The biaxial strain in the (001) plane at which W3MoO12 (P4) attains a prescribed volume per atom

For W3MoO12 (P4), the biaxial strain in the (001) plane is to be found at which the volume per atom equals 13.72 Å³ within 0.03 Å³. To this end, a series of calculations is performed in CP2K with PBE. Runs were possible at -3, -2, -1 and 0 % only, and the discussion below is confined to these settings.

Beginning at 0 %, the first run returns 13.92 Å³. At -2 %, the calculation gives 13.52 Å³. This setting was selected because the preceding value was too high and because stretching a crystal usually gives it more volume. The straight line defined by the last two results crosses the target at roughly -1.0 %. The run at -1 %, the nearest setting, gives 13.71 Å³. The deviation from the target is within the tolerance. The search is accordingly complete after three runs.